Searching crystals that contain sulfur for a wanted band gap

Among 13 crystals that contain sulfur, which one reaches a band gap of 0.21 eV, within 0.05 eV? We calculate the band gap with PBE+D3 in CP2K, candidate by candidate. These calculations use structures that were relaxed with PBE+D3(BJ). We already know the mean atomic mass of every candidate. It is listed below:

```
candidate,structure,mean atomic mass (u)
GaInS2,P-3m1,62
As2S3,P2_1/c,49
Sn2Se3S,P3m1,84
Ga4Te3Se2S,Cm,85
Bi3SbTe3S3,Pm,123
In4TeSeS2,P3m1,91
SnS2,P6_3mc,61
Ga3InS4,P3m1,57
Ga2SeS,R3m,63
Ga4Te3SeS2,Cm,80
AlGaIn4Se3S3,Cm,74
Sn2SeS3,Pm,69
In6Te2Se3S,Cm,101
```

We know something from earlier results. In crystals that contain sulfur, the band gap is mostly smaller when the mean atomic mass is higher. The search uses this.

We calculate Ga2SeS first. Its band gap is 1.04 eV. Above the target, so we move to a higher mean atomic mass. In4TeSeS2 (91 u) yields 0.19 eV. The target was 0.21 eV. This crystal meets it, so the search stops here.